For Si (diamond), the biaxial strain in the (111) plane is sought at which the in-plane stress equals -2.446 GPa within a tolerance of 0.400 GPa. The calculations are done with PBEsol in CP2K. Only the settings -2, -1, +1 and +2 % are available for the runs.

At +2 %, the first calculation yields 4.029 GPa. It is known that more stretching needs more tensile stress. As the value so far is too high, the next setting lies on the side this indicates, and the run at -1 % gives -2.221 GPa. The target is thus met within the tolerance, and the search concludes after two runs.